Calculations with PET-MAD-S 1.6, run in UPET 0.3.1, are used to find the pressure at which Ti3Cu5IrW (Amm2) has a density of 10.402 g/cm³ to within 0.020 g/cm³. No settings other than 0, 2, 4, 6 and 8 GPa are available for calculation.

Starting at 0 GPa gives 10.154 g/cm³.

So far the value is too low. It is known that pressure raises the density. Accordingly, 2 GPa is tried next and gives 10.273 g/cm³.

From the last two runs, a linear estimate places the target at roughly 4.2 GPa. The run at 4 GPa, the nearest setting, yields 10.388 g/cm³.

That meets the target of 10.402 g/cm³ within the tolerance, and the search stops after three runs.